To find the strain along [001] under uniaxial stress that brings the minimum optical phonon frequency of TiSi (Pnma) to 160.3 cm⁻¹ (within 0.5 cm⁻¹), I ran a series of PBE calculations with the unnamed plane-wave code. The settings available are 0, +1, +2 and +3 %. No other values can be run.

Starting at 0 %, the run gives 166.6 cm⁻¹. Too high on the first try, and that try was already at one end of the range. So the remaining candidates all lie on one side, and the next run uses +2 %, giving 160.3 cm⁻¹. That meets the target within the tolerance, and the search ends here.